### GaBP2 (R3m): setting the volume per atom by strain along [11-20] under uniaxial stress

This section looks for the strain along [11-20] under uniaxial stress that brings the volume per atom of GaBP2 (R3m) to 16.645 Å³ within 0.020 Å³. Each run is a PBE calculation in CP2K. You can pick from 0, +1.5, +3 and +4.5 %, and no other settings are possible for the runs.

The first setting is 0 %, which gives 16.173 Å³. We know that stretching a crystal usually gives it more volume. With the current value too low, that points towards +3 %, and the run there gives 16.487 Å³.

From the last two runs, a linear estimate puts the target at roughly +4.5 %. We run at +4.5 %, as close as we can get, and obtain 16.645 Å³. The result lies within the tolerance, which completes the search.

To keep track of what was done, the runs are summarised here in the order they were made.

```
strain (%)  volume per atom (Å³)
0                         16.173
3                         16.487
4.5                       16.645
```